The volume per atom of crystals that contain indium: a screening

This search goes through 15 crystals that contain indium to find a volume per atom of 26.110 Å³, within 0.500 Å³. We calculate the volume per atom with PBE+D3(BJ) in VASP for one crystal at a time. Each candidate comes with a known mean atomic mass, as listed below:

| candidate | structure | mean atomic mass (u) |
|---|---|---|
| In3CuAs2Se2 | P-4m2 | 89.47 |
| Ga3In9TeSe6S5 | P31m | 83.51 |
| NbInSe2S2 | P3m1 | 71.63 |
| Al3InAs2P2 | C2 | 50.94 |
| Ga3In5Se6S2 | P3m1 | 82.58 |
| InAg | C2/m | 111.34 |
| In2Sb2Te5S | P1 | 114.32 |
| In2SbAs | P3m1 | 106.58 |
| InBiNF | P3m1 | 89.20 |
| In2S3 | R-3m | 65.16 |
| InBi2Sb3Te9 | Cm | 136.43 |
| AlInB6P4N4 | Pm | 24.16 |
| In2NCl | R3m | 69.77 |
| AlGa2In3Se4S2 | Cm | 74.24 |
| InBi2SbTe6 | Cm | 142.01 |

Earlier results for crystals that contain indium guide the search. In these crystals, the volume per atom is mostly larger when the mean atomic mass is higher. We begin with InBi2SbTe6 and obtain 32.183 Å³. Too high, so we pick a crystal with a lower mean atomic mass, namely In2SbAs at 106.58 u. It yields 31.754 Å³. A lower mean atomic mass should bring the value down, so we try AlGa2In3Se4S2 (74.24 u) and find 25.762 Å³. With this result, the search has found the crystal it needs.